### Progress report: searching films with (11-20) faces for a given electron affinity

Among 10 films with (11-20) faces, I am looking for one with an electron affinity of 4.4 eV, within 0.1 eV. I calculate the electron affinity one candidate at a time with LDA in Quantum ESPRESSO.

The table below gives the band gap of each candidate, as known from earlier calculations.

```
candidate	crystal structure	film	band gap (eV)
Ga2SbP(11-20)	–	8 Å, Sb at the surface	0.80
B2SbAs(11-20)	R3m	3.5 Å	0.98
LiTaO3(11-20)	R3c	7.6 Å	3.09
Zr2HfS6(11-20)	P-3m1	7.0 Å	0.67
Zn5TeSe4(11-20)	R3m	6.0 Å	1.70
NaYAsBr(11-20)	R3m	16.5 Å	1.46
MgZn2O3(11-20)	P3m1	9.6 Å	1.67
K2ICl(11-20)	R-3m	9.1 Å	3.64
Ga3SbP2(11-20)	P3m1	4.0 Å	1.51
InAs(11-20)	wurtzite	8.5 Å	1.04
```

For films with (11-20) faces, the electron affinity is mostly smaller where the band gap is larger, according to earlier results. This guided my choice.

The first candidate is LiTaO3(11-20), with an electron affinity of 4.2 eV. The value is too low. So the next pick is Zn5TeSe4(11-20), whose band gap is smaller, at 1.70 eV. It gives 4.0 eV. For Zn5TeSe4(11-20) the value moved the wrong way, contrary to what the rule of thumb suggests. So the band gap does not decide everything, and I carry on. Since the result is too low, I moved to NaYAsBr(11-20), whose band gap is smaller at 1.46 eV. The result is 3.0 eV. The rule of thumb failed for NaYAsBr(11-20), whose result moved away from the target. The band gap alone does not settle it, so the search continues. Since the result is too low, I moved to Zr2HfS6(11-20), whose band gap is smaller at 0.67 eV. The result is 5.0 eV. Drawing a straight line through the two latest results suggests a band gap of roughly 0.91 eV. The closest remaining crystal is B2SbAs(11-20), at 0.98 eV, which yields 4.4 eV. This is the crystal I was looking for, so the search ends after five runs.